We search 11 crystals of space group C2 for a formation energy of -2.02 eV/atom, within 0.10 eV/atom, calculating one candidate after another with PBEsol in VASP.

Here is the mean nearest-neighbour distance of each candidate, as found in earlier calculations.

| candidate | mean nearest-neighbour distance (Å) |
|---|---|
| AlGa3Ag4Se8 | 2.4628 |
| YScTa2O8 | 1.9572 |
| Nb2ZnCdSe7 | 2.4162 |
| K2BiSbO4 | 2.2012 |
| Sc2TaNbGe4O16 | 1.8303 |
| Ga2In3As5 | 2.5099 |
| ZnCu2SnSe2S2 | 2.3338 |
| LiZnPTe2Se2 | 2.3738 |
| Nb2Pb3O8 | 1.9838 |
| Co4Ag | 2.3944 |
| LaAlSi2O7 | 1.7171 |

The choice follows a trend seen for crystals of space group C2. Earlier results show that a larger mean nearest-neighbour distance mostly comes with a higher formation energy.

For Sc2TaNbGe4O16, the first candidate, the formation energy is -2.48 eV/atom. Too low. We move to a larger mean nearest-neighbour distance and take YScTa2O8, with 1.9572 Å, which gives -3.29 eV/atom. YScTa2O8 went the wrong way despite its mean nearest-neighbour distance. So mean nearest-neighbour distance alone does not decide it, and the search goes on. Since that is too low, we choose K2BiSbO4, with a larger mean nearest-neighbour distance of 2.2012 Å, and obtain -1.52 eV/atom. Above the target, so a smaller mean nearest-neighbour distance is next: Nb2Pb3O8 with 1.9838 Å. Result: -2.02 eV/atom. That is close enough to -2.02 eV/atom. This crystal is the answer, and the search took four runs.